## Screening crystals of space group Imm2 that contain sulfur for a target band gap

Out of 10 crystals of space group Imm2 that contain sulfur, I want one whose band gap comes to 2.20 eV within 0.08 eV. The calculations use SCAN in VASP 6.6.1, and I do them for one candidate at a time. Structural relaxation was done separately, with r2SCAN, before the calculations reported here. For each candidate I already have the mean atomic mass:

| candidate | mean atomic mass (u) |
|---|---|
| MgCd2S3 | 57.55 |
| Zn5TeSeS3 | 62.97 |
| Zn5Te2Se2S | 77.21 |
| Cd5TeSeS3 | 86.48 |
| GaBiTeS2 | 94.08 |
| LaSc3S6 | 46.61 |
| Cd3SeS2 | 80.05 |
| Cd2HgTe2S | 118.78 |
| Mg5TeSeS3 | 42.43 |
| Hg5TeSeS3 | 130.57 |

Earlier results for crystals of space group Imm2 that contain sulfur show that those with a higher mean atomic mass mostly have a smaller band gap. This relation guides the choice among the candidates.

Starting with GaBiTeS2, I obtain a band gap of 1.10 eV. Below the target, so next comes MgCd2S3, whose mean atomic mass is lower at 57.55 u. It gives 2.18 eV. The result meets the target value 2.20 eV, so this is the crystal I was looking for.